Screening crystals of four elements by density

We search 10 crystals of four elements for a density of 9.831 g/cm³, within 0.200 g/cm³. Candidates are calculated one by one with MACE-MPA-0 in MACE.

The mean atomic mass of every candidate is known in advance. It is listed below.

| candidate | structure | mean atomic mass (u) |
|---|---|---|
| MgCd2SnO4 | P3m1 | 54 |
| Zr5HfAgAu2 | Fmm2 | 126 |
| Ga2In2Sb3As | Pm | 101 |
| Cd2SnTeSe2 | P-3m1 | 105 |
| Al2Ga2Bi2O9 | Pbam | 50 |
| Na2LaLuO4 | I-4m2 | 53 |
| ZrHfSnO6 | P3m1 | 54 |
| KAg2PS4 | I-42m | 52 |
| Si2CSO | Cc | 23 |
| ZnFe2HgSb4 | P-3m1 | 108 |

A guide for crystals of four elements: when the mean atomic mass is higher, the density is mostly higher. Earlier results show this. Starting with Al2Ga2Bi2O9, we obtain 6.457 g/cm³. That is too low. So we take a crystal with a higher mean atomic mass: Cd2SnTeSe2, at 105 u. It gives 6.516 g/cm³. Since the value is too low, the next candidate has a higher mean atomic mass. That is Zr5HfAgAu2, with 126 u. Its result is 9.918 g/cm³. That matches the target of 9.831 g/cm³. The search ends here.